At what biaxial strain in the (111) plane does MnCo2Si (Heusler) reach a maximum lasting d-shell moment of 3.323 μB, to within 0.005 μB? I run PBEsol+DMFT calculations in w2dynamics to answer that. I relaxed the crystal structures beforehand with PBEsol, a different method from the one behind these values. DMFT describes the paramagnet at 600 K. I can run the calculations at -2, -1, 0, +1 and +2 % and at no other settings.

The first result, at 0 %, is 3.275 μB. Too low so far, and one point does not show which way to move. A second run at +2 % gives 3.332 μB. The target lies between the results at 0 % and +2 %, so I try +1 %, which lies between them. It gives 3.307 μB. Although 3.323 μB falls between the results for the neighbouring settings +1 % and +2 %, neither of them comes within the tolerance, so the search ends without a match. Of the two, +2 % comes closest with 3.332 μB, and interpolating linearly between them puts the target near +1.6 %.